**Tuning the lattice parameter c of Ga2O3 (C2/m) by share of Ga replaced by Al**

Find the share of Ga replaced by Al at which Ga2O3 (C2/m) has a lattice parameter c of 5.7750 Å, within 0.0090 Å. The runs use PBEsol in VASP 6.6.1. Only the settings 0, 25, 50, 75 and 100 % can be used for runs.

A first run at 50 % yields 5.7176 Å.

This is too low, and one run cannot show which way to go, so a second run is made at 25 %. It gives 5.7744 Å. Close enough to 5.7750 Å, within the tolerance. Done.